This search aimed to find the share of As replaced by P that brings the volume per atom of YAs (rock salt) to 22.4 Å³, within 0.1 Å³. All runs used PBEsol in VASP 6.6.1. The possible settings were 0, 25, 50, 75 and 100 %, and runs were restricted to these.

The first run, at 50 %, gave 22.9 Å³. The value was above the target. Since the direction was not yet known, we tried 0 % next and got 23.8 Å³.

A straight line through the last two runs reached the target at about 78 %. The nearest available setting was 75 %, which gave 22.4 Å³. This was within the tolerance, so the search ended after three runs.